**HfTiPb2O6 (Pmm2): finding the biaxial strain in the (001) plane that gives the wanted band gap**

We want the band gap of HfTiPb2O6 (Pmm2) to be 3.81 eV, give or take 0.01 eV. The setting we change is the biaxial strain in the (001) plane. Each run is a GLLB-SC calculation in GPAW. Before these calculations, the structures had been relaxed with LDA. The calculations can be done at -3, -2, -1 and 0 %. No other settings are available.

We start at 0 %. The result is 3.91 eV. Since the first setting was at the end of the list and gave a value that is too high, the remaining settings all lie on one side. We take −2 %. The result is 3.86 eV. Right direction, not far enough. We continue to −3 % and get 3.81 eV. That falls within the tolerance. We are done after three runs.

Below is a list of every run just described, kept in the order they were carried out.

```
strain (%)	band gap (eV)
0	3.91
-2	3.86
-3	3.81
```